This section searches 14 crystals that contain cobalt for one with a mean nearest-neighbour distance of 2.55 Å within 0.02 Å. Each candidate's mean nearest-neighbour distance is calculated in turn with PBEsol, using VASP 6.6.1. The mean atomic mass is already known for every candidate and is listed below.

| candidate | structure | mean atomic mass (u) |
|---|---|---|
| Nb2Co3Ni | P6_3/mmc | 70.22 |
| CdCoO3 | P4/mmm | 43.87 |
| Ga2FeCo | P2_1 | 63.56 |
| Fe2CoCu | I4/mmm | 58.54 |
| MnAl5Co2PtIr | Pm | 69.50 |
| MnAlCo2 | Heusler | 49.95 |
| CoRuSi4 | I4_1/amd | 45.39 |
| AlCoBi2O6 | R3 | 59.99 |
| CoNiTe2 | P-3m1 | 93.21 |
| VCoSi | Pnma | 45.99 |
| Mn2FeCo5 | C2/m | 57.55 |
| Al2CoCu | I4/mmm | 44.11 |
| MnCoS2 | R-3m | 44.50 |
| CoCu2Sn | Pmmn | 76.18 |

In earlier work on crystals that contain cobalt, those with a higher mean atomic mass were mostly found to have a larger mean nearest-neighbour distance. Candidates are picked with this in mind.

First to be calculated is MnCoS2, with a mean nearest-neighbour distance of 2.35 Å. The result lies below the target. The next choice, Fe2CoCu, has a higher mean atomic mass of 58.54 u and gives 2.46 Å. A straight line through the two most recent results gives an estimated mean atomic mass of 70.03 u for the target. Nb2Co3Ni, whose mean atomic mass of 70.22 u is the nearest available, gives 2.47 Å. This is too low, so a crystal with a higher mean atomic mass comes next: CoCu2Sn, whose mean atomic mass is 76.18 u. It gives 2.56 Å. This is the crystal that was sought, and the search ends here.